### Selecting a crystal from crystals of space group Cmc2_1 by its minimum direct gap

This search looks among 13 crystals of space group Cmc2_1 for one whose minimum direct gap is 3.617 eV within 0.200 eV, calculating candidates one by one with mBJ in VASP. The crystal structures used here had been relaxed beforehand with a different method, r2SCAN.

The following table collects the mean atomic mass, which is known in advance for all candidates.

| candidate | mean atomic mass (u) |
|---|---|
| Li2SnO3 | 30.1 |
| In3As2P | 87.5 |
| Li2GeO3 | 22.4 |
| Ga3As2P | 65.0 |
| Na2GeO3 | 27.8 |
| Al3As2P | 43.6 |
| MgZnCdO3 | 41.7 |
| Zn3Te2S | 80.6 |
| Li2SiO3 | 15.0 |
| Zr3N2O3 | 43.7 |
| Zn3Se2S | 64.4 |
| Zn3SO2 | 43.4 |
| ScTaO4 | 48.3 |

Among crystals of space group Cmc2_1, a higher mean atomic mass has mostly gone with a smaller minimum direct gap in earlier results, which helped direct the search.

For the first candidate, Zn3Te2S, the calculation gives 2.790 eV.

The result is below the target, so Ga3As2P, with a lower mean atomic mass of 65.0 u, is calculated next and gives 1.757 eV.

Against the rule of thumb, the step to Ga3As2P moved the result away from the target. The mean atomic mass is therefore not all that matters, and we carry on. To raise the result, we choose a crystal with a lower mean atomic mass, Zr3N2O3 at 43.7 u, which gives 3.599 eV.

The search thus ends with this crystal as the one that was sought.